A crystal of required Debye temperature, sought among crystals that contain magnesium

Among 12 crystals that contain magnesium, one is sought whose Debye temperature lies within 20.00 K of 707.46 K. The Debye temperature is obtained candidate by candidate from SevenNet-0 calculations in SevenNet.

Values of the mean nearest-neighbour distance from earlier calculations are given for each candidate in the table below.

\begin{tabular}{lrr}
\hline
candidate & structure & mean nearest-neighbour distance (Å) \\
\hline
Mg2SiGeN4 & Pc & 1.8699 \\
MgSc2N2F2 & F-43m & 2.0822 \\
MgZn2CdO4 & P3m1 & 2.0184 \\
Mg2AlGaIn2O8 & Pm & 1.9772 \\
Mg6TeSe5 & P3m1 & 2.6132 \\
MgZn5O6 & R3 & 1.9972 \\
MgHfZnSnO6 & R3 & 2.0386 \\
Li2MgSnSe3S & Pc & 2.4888 \\
NaMg4Sc & F-43m & 3.1631 \\
MgSiN2 & I-42d & 1.8498 \\
MgZnSe2 & P4/mmm & 2.7254 \\
MgGeN2 & R-3m & 2.1114 \\
\hline
\end{tabular}

Among crystals that contain magnesium, a larger mean nearest-neighbour distance has mostly gone with a lower Debye temperature in earlier results, and the choice is guided by this.

MgGeN2 is taken first. Its Debye temperature is 654.74 K. The result falls short of the target. The next candidate is therefore MgZn5O6, whose mean nearest-neighbour distance is smaller at 1.9972 Å, and it yields 412.31 K. The result for MgZn5O6 moved away from the target, against the rule of thumb, so the mean nearest-neighbour distance evidently does not decide the matter alone. With the result below the target, MgSiN2 follows, having a mean nearest-neighbour distance of 1.8498 Å, which is smaller. Its result is 796.83 K. The straight line through the two most recent results meets the target at a mean nearest-neighbour distance of about 1.8841 Å. Nearest of the rest is Mg2SiGeN4, at 1.8699 Å, with a result of 694.72 K. That result is within the tolerance, and this crystal is therefore the one sought.